## Search for the thickness of a film with (10-10) faces that gives AuSn (NiAs type) the wanted density of states near the Fermi level

The aim is to find the thickness of a film with (10-10) faces at which AuSn (NiAs type) has a density of states near the Fermi level of 0.56 states/eV per atom (within 0.01 states/eV per atom), using PBE calculations carried out with VASP. Only the settings 3.8, 7.6, 11.5 and 15.3 Å were accessible in the calculations.

At 11.5 Å, the initial value is 0.53 states/eV per atom. Because the value is too low and one point alone gives no direction, the next run is placed at 3.8 Å. It yields 0.66 states/eV per atom. A run at 7.6 Å, between 3.8 Å and 11.5 Å, whose results enclose the target, gives 0.56 states/eV per atom. With this value inside the tolerance, the search is complete.

In the table that follows, each run mentioned above appears in the order in which it was performed.

| thickness (Å) | DOS within 0.2 eV of the Fermi level (states/eV per atom) |
|---|---|
| 11.5 | 0.53 |
| 3.8 | 0.66 |
| 7.6 | 0.56 |